For Ni3PtSi4 (Pm), we look for the pressure giving a lattice parameter a of 5.2380 Å, accepting results within 0.0040 Å. The calculations use PBE in GPAW. Calculations can be carried out only at 0, 2.5, 5 and 7.5 GPa, so any answer is restricted to these settings.

Starting at 0 GPa gives a value of 5.2859 Å.
At this point the result is too high. It is known that pressure usually shortens the lattice parameters, so the search moves to 5 GPa, obtaining 5.2371 Å.
With 5.2371 Å at 5 GPa, the target of 5.2380 Å is met and the search stops after two runs.